### Determination of the pressure that sets the mean nearest-neighbour distance of NbB2 (P6/mmm)

The task is to find the pressure at which the mean nearest-neighbour distance of NbB2 (P6/mmm) reaches 2.012 Å, within 0.001 Å. This is determined by calculations with SevenNet-0 in SevenNet 0.13.0. Permitted settings for the runs: 0, 2.5, 5 and 10 GPa.

At 0 GPa, the calculated value is 2.017 Å. Pressure usually brings the atoms closer together, and the value so far is too high. The next run accordingly uses 5 GPa and yields 2.007 Å. The linear estimate is 2.5 GPa. The next run is therefore at 2.5 GPa, and it gives 2.012 Å. This meets the target of 2.012 Å within the tolerance, and the search stops here.